At which biaxial strain in the (0001) plane does the maximum zone-centre phonon frequency without LO shift of Cd2SeS (P-6m2) come to 220.1 cm⁻¹, within 0.8 cm⁻¹? This is determined by calculations with SevenNet-0 in SevenNet. No settings other than -1.2, 0, +1.2 and +2.4 % can be run.

The initial calculation is made at 0 % and returns 214.8 cm⁻¹. Below target. A run at -1.2 % is added to determine the direction and returns 220.4 cm⁻¹. The search ends here, since the result is close enough to the target. Total: two runs.